**Which of the crystals of space group Pnma has the wanted linear thermal expansion coefficient at 300 K**

The question was which of 9 crystals of space group Pnma had a linear thermal expansion coefficient at 300 K of 16.77 ×10⁻⁶/K, within 0.40 ×10⁻⁶/K. We calculated the linear thermal expansion coefficient at 300 K one candidate at a time, with PBEsol in VASP. The Debye temperature of every candidate was already known from earlier calculations. Here they are.

| candidate | elastic Debye temperature (K) |
|---|---|
| MoP | 561 |
| BaCl2 | 192 |
| TiPdSi | 503 |
| LaCu | 168 |
| Sr2Sn | 181 |
| Sr2Pb | 151 |
| HfWSi | 385 |
| TiNiSi | 620 |
| PtSi | 340 |

For crystals of space group Pnma, earlier data linked Debye temperature and linear thermal expansion coefficient at 300 K. A higher Debye temperature mostly came with a smaller linear thermal expansion coefficient at 300 K. That guided which candidate we tried.

The search began with TiNiSi, which gave 8.14 ×10⁻⁶/K. Too low. The next candidate needed a lower Debye temperature. HfWSi had 385 K and gave 5.86 ×10⁻⁶/K. The value for HfWSi went the wrong way. Debye temperature did not explain everything. We kept searching. To bring the result up, a crystal with a lower Debye temperature is needed, and Sr2Pb, with a Debye temperature of 151 K, gives 16.77 ×10⁻⁶/K. That result lay within the tolerance. This was the crystal looked for, found after three runs.